# Searching over the biaxial strain in the (010) plane for a target minimum direct gap in Sn2SeS (Pmn2_1)

Here the aim is to adjust the biaxial strain in the (010) plane until the minimum direct gap of Sn2SeS (Pmn2_1) comes within 0.020 eV of 0.918 eV. Each run is a calculation with LDA in CP2K. These calculations start from crystal structures that had been relaxed with rev-vdW-DF2. Only the settings -1.5, 0, +1.5 and +3 % are available for the calculations.

The first run, at 0 %, gives 0.736 eV. So far the result is too low. To find out which direction raises it, we try +3 % and obtain 0.929 eV. The result meets the target of 0.918 eV within the tolerance, and no further runs are needed. Interpolating between the calculated points, we expect exactly 0.918 eV at about +2.83 %.